Finding the biaxial strain in the plane normal to [111] that gives Rh (fcc) a chosen pressure

This search looks for the biaxial strain in the plane normal to [111] at which the pressure of Rh (fcc) equals −4.6 GPa, to within 0.3 GPa. All runs are done with r2SCAN in the unnamed code. The search is limited to the settings +0.42, +0.83, +1.25, +1.67, +2.08 and +2.5 %, since runs are possible there and nowhere else.

A first run at +1.67 % gives −6.1 GPa. So far the result is too low. It is known that stretching a crystal lowers the pressure in it. This points to +0.83 % as the next setting, which gives −3.2 GPa. Drawing a straight line through the last two results puts the target near +1.24 %. The next run is at +1.25 %, the nearest setting available, and gives −4.7 GPa. This is within the tolerance, and the search ends after three runs.